### Finding the strain along [0001] under uniaxial stress that gives GdAlGa2O6 (R3) a chosen volume per atom

Calculations with PBEsol, run in VASP 6.6.1, can tell us at which strain along [0001] under uniaxial stress the volume per atom of GdAlGa2O6 (R3) comes to 10.389 Å³, within a tolerance of 0.009 Å³. The calculations can only be carried out at a fixed set of settings, namely -1.5, -0.75, 0, +0.75 and +1.5 %.

The search opens at +1.5 %, with a result of 10.435 Å³.

The value so far is too high. Since stretching a crystal usually gives it more volume, the next setting to try is +0.75 %, on the side this points to. It gives 10.388 Å³. The value now falls within the accepted range around the target, so the search is complete after two runs.